For a set of 13 crystals that contain mercury, a candidate with a mean nearest-neighbour distance of 2.9018 Å, within 0.0300 Å, was sought. The calculations were performed with the unnamed code and r2SCAN, one candidate at a time.

The candidates are listed below together with their known mean atomic mass.

| candidate | structure | mean atomic mass (u) |
|---|---|---|
| ZnHgSeS | R3m | 94.3 |
| Mg2ZnHg3O6 | C2/m | 67.6 |
| Zn4HgTe2Se3 | R3m | 95.4 |
| HgCdTe2 | R3m | 142.1 |
| TiHgPt2 | Heusler | 159.7 |
| Mg4Hg3O7 | R-3m | 57.9 |
| HgZnTe2 | P6_3mc | 130.3 |
| Zn5HgSe2S4 | Cm | 67.8 |
| Cd4HgTe3Se2 | R3m | 119.1 |
| Li4Mg3Hg | Im-3m | 37.7 |
| ZnHg2Pb3Te6 | P3m1 | 154.5 |
| Cu2HgSiTeSeS2 | Cm | 78.3 |
| Zn2HgO3 | R-3m | 63.2 |

The choice of the next candidate was based on earlier results for crystals that contain mercury, according to which a higher mean atomic mass is mostly accompanied by a larger mean nearest-neighbour distance. The first candidate was Cu2HgSiTeSeS2, for which a mean nearest-neighbour distance of 2.3160 Å was obtained. This result is too low, so a crystal with a higher mean atomic mass was chosen next: ZnHg2Pb3Te6, whose mean atomic mass is 154.5 u. It gave 2.8817 Å. This crystal is therefore the one that was sought, and the search was ended.